To identify a crystal with a change in volume per atom of -1.277 % (tolerance 0.200 %) among 14 nitrogen-doped crystals, GFN1-xTB calculations were run in tblite for one candidate at a time.

Earlier calculations had given the distance to the site's neighbours of every candidate. These values are collected in the following table.

| candidate | crystal structure | defect | mean distance to neighbours (Å) |
|---|---|---|---|
| W2SeS3 | P3m1 | N-doped, cell of 24 atoms | 2.015 |
| W3MoS8 | Pmm2 | N-doped, cell of 24 atoms | 2.004 |
| AlP | zinc blende | N-doped, cell of 32 atoms | 2.106 |
| WS2 | P6_3/mmc | N-doped, +2% biaxial strain in the (0001) plane, cell of 24 atoms | 2.014 |
| WMoS4 | P-6m2 | N-doped, cell of 24 atoms | 2.003 |
| GeC | P3m1 | N-doped, cell of 30 atoms | 2.092 |
| Si4GeC5 | Cm | N-doped, cell of 30 atoms | 1.930 |
| Si3Ge5 | P-43m | N-doped, cell of 32 atoms | 2.263 |
| Si5SnC6 | P31m | N-doped, cell of 36 atoms | 1.943 |
| SiGe | Imm2 | N-doped, −1% biaxial strain in the (001) plane, cell of 32 atoms | 2.247 |
| Ti4O5 | I4/m | N-doped, cell of 36 atoms | 2.022 |
| Al4SbAs2P | P-42m | N-doped, cell of 64 atoms | 2.024 |
| Si4SnC5 | P3m1 | N-doped, cell of 30 atoms | 1.951 |
| AlGa2As2P | Pm | N-doped, cell of 24 atoms | 2.157 |

Among nitrogen-doped crystals, earlier results showed that the change in volume per atom was mostly smaller where the distance to the site's neighbours was larger, and candidates were chosen accordingly.

For N-doped AlP, the first crystal calculated, the result was -2.745 %. The result was too low, so a crystal with a smaller distance to the site's neighbours was chosen next: N-doped W2SeS3, with a distance to the site's neighbours of 2.015 Å. It gave -1.179 %. This crystal was therefore the one sought, and the search ended.